Which biaxial strain in the (001) plane gives GaP (zinc blende) the wanted mean nearest-neighbour distance

This entry looks for the biaxial strain in the (001) plane at which GaP (zinc blende) has a mean nearest-neighbour distance of 2.3809 Å, within 0.0010 Å. The runs use rSCAN in GPAW. No setting other than -1, 0, +1 and +2 % is open for a run.

First run: 2.3717 Å at 0 %. So far the result is too low. Since stretching a crystal usually moves its atoms apart, the search moves to +1 %. The value there is 2.3804 Å. The search ends here, after two runs. The result is within the tolerance.